The question addressed here is which of 12 crystals of space group P3m1 has a density of 3.1 g/cm³, within 0.3 g/cm³. The density is calculated with PET-OMat-S in UPET, one candidate at a time.

The known mean atomic masses of the candidates are listed in the table below.

```
candidate    mean atomic mass (u)
Li3Cu3AsP                      40
NiAgIr2                       138
NbCrMo4N6                      51
Ga5InAs6                       76
Hf2Si3C5                       50
Hf2NbCN2                       82
ZnCd5S6                        68
SnPbSbN                       115
Al4Ni3Cu2Ru                    51
Al4PN3                         23
ZnCd7Te8                      117
SiGe2Pb3                      132
```

Among crystals of space group P3m1, a higher mean atomic mass has mostly gone with a higher density in earlier results, and the search makes use of this.

1. Starting with ZnCd7Te8, the calculation gives a density of 5.5 g/cm³.
2. The result lies above the target. Moving to a lower mean atomic mass, the next candidate is Ga5InAs6, at 76 u, and it gives 5.1 g/cm³.
3. This is too high, so a crystal with a lower mean atomic mass is taken next: NbCrMo4N6, whose mean atomic mass is 51 u. It gives 8.5 g/cm³.
4. The value obtained for NbCrMo4N6 departs from the target rather than approaching it. This shows that the mean atomic mass is not the only relevant factor, and further candidates are considered. With the value too high, Al4PN3 is chosen next for its lower mean atomic mass of 23 u. Its result is 3.0 g/cm³.

The search is complete, since this crystal meets the target, 3.1 g/cm³.